The task was to set the strain along [001] under uniaxial stress so that Mg2CuGeO4 (Cm) had a volume per atom of 10.552 Å³, within 0.009 Å³. Calculations with optB88-vdW in SIESTA answered it. The available settings were -1.5, -0.75, 0, +0.75 and +1.5 %. No others could be used.

First we tried 0 %. That gave 10.637 Å³. So far the result was too high. It is known that stretching a crystal usually gives it more volume. That pointed to -0.75 % as the next setting. The run gave 10.592 Å³. From the last two runs, a straight line gave about -1.42 %. We took -1.5 %, the closest available. It gave 10.556 Å³. That fell within the tolerance. No further run was needed.

The runs were as follows, in order.

```
strain (%)  volume per atom (Å³)
0                         10.637
-0.75                     10.592
-1.5                      10.556
```